This problem asks for the biaxial strain in the (0001) plane that brings the strain normal to the plane of Nb2V2WC5 (R-3m) to -1.0 %, within 0.2 %. Each run is a PBEsol calculation in VASP 6.6.1. The settings for which runs can be made are limited to -2, -1, +1 and +2 %. Values between or beyond these cannot be calculated.

At -1 %, the first calculation yields 0.9 %.
It is known that a crystal that is stretched in a plane usually gets thinner across it. As the value so far is too high, the next setting lies on the side this indicates, and the run at +1 % gives -0.9 %.
This is within the tolerance, and the search ends here.